# Which biaxial strain in the (001) plane yields the wanted band gap in SiGe3O8 (P2)

Which biaxial strain in the (001) plane gives SiGe3O8 (P2) a band gap of 5.43 eV? A deviation of up to 0.02 eV is accepted. The band gap is calculated with PBE0@PBE in GPAW. The structures were relaxed beforehand with r2SCAN. Runs are possible only at -1, -0.5, 0, +0.5 and +1 %.

Start at +1 %. This gives 5.10 eV. The value from the first run is too low. That run used an extreme setting, so every remaining setting lies on one side. We try +0.5 % next and get 5.18 eV. A linear estimate from the last two points gives about −1.06 %. We run the closest available setting, −1 %, and get 5.43 eV. That is within the tolerance, so no further run is needed. Total: three runs.

The following table gathers the runs above in the order made.

| strain (%) | band gap (eV) |
|---|---|
| 1 | 5.10 |
| 0.5 | 5.18 |
| −1 | 5.43 |